The question is this. Which of 9 single layers has an ionisation energy of 6.689 eV, within 0.020 eV? The ionisation energy is calculated for one candidate at a time, with r2SCAN+rVV10 in VASP 6.6.1. The structures used here come from an earlier relaxation with r2SCAN.

The table below gives the band gap of each candidate, taken from earlier calculations.

\begin{tabular}{lr}
\hline
candidate & band gap (eV) \\
\hline
WMo2Se6 & 1.544 \\
Hf2Se3S & 1.137 \\
MgI2 & 4.270 \\
Ga2InSe2S & 2.238 \\
PbAsSe & 0.966 \\
Zr2TeSe2S & 0.380 \\
GeAsSe & 2.224 \\
SnAsSe & 2.037 \\
Nb2WSe6 & 0.205 \\
\hline
\end{tabular}

Earlier results for single layers show a pattern. Those with a larger band gap mostly have a higher ionisation energy. This guides the choice of candidates. First, Nb2WSe6 is calculated. Its ionisation energy is 5.645 eV. Too low. We move to a larger band gap and select MgI2, with 4.270 eV. There the value is 6.689 eV. With this result the target is met. The search ends here.